Here the question is which of 12 crystals that contain indium gives a Young's modulus of 39 GPa. A deviation of 3 GPa is allowed. The Young's modulus is calculated candidate by candidate, using PBEsol in GPAW 26.7.0.

For each candidate, the mean nearest-neighbour distance has already been calculated. The values are collected below.

| candidate | structure | mean nearest-neighbour distance (Å) |
|---|---|---|
| Al2InSb2As | Imm2 | 2.61 |
| LiIn3 | Cu3Au type | 3.16 |
| LiIn | CsCl type | 2.89 |
| Al2InAs3 | I-4m2 | 2.49 |
| YInCu2 | Heusler | 2.83 |
| AlIn3P4 | P-43m | 2.44 |
| AlIn2Sb3 | P3m1 | 2.73 |
| AlIn2SbAs2 | P3m1 | 2.58 |
| GaIn3Sb4 | Pmm2 | 2.73 |
| In2AsP | P3m1 | 2.57 |
| AlInTl2Se4 | I-42m | 2.67 |
| InB2Sb2As | Imm2 | 2.24 |

Earlier results for crystals that contain indium show a trend. Those with a larger mean nearest-neighbour distance mostly have a lower Young's modulus. This guides the choice.

GaIn3Sb4 is calculated first. The result is 57 GPa. This lies above the target. A larger mean nearest-neighbour distance should help. LiIn is taken next, with a mean nearest-neighbour distance of 2.89 Å. The result is 55 GPa. The result is above the target. A crystal with a larger mean nearest-neighbour distance is needed. LiIn3 has a mean nearest-neighbour distance of 3.16 Å, and it gives 37 GPa. That is close enough to 39 GPa. So this crystal is the answer. It took three runs.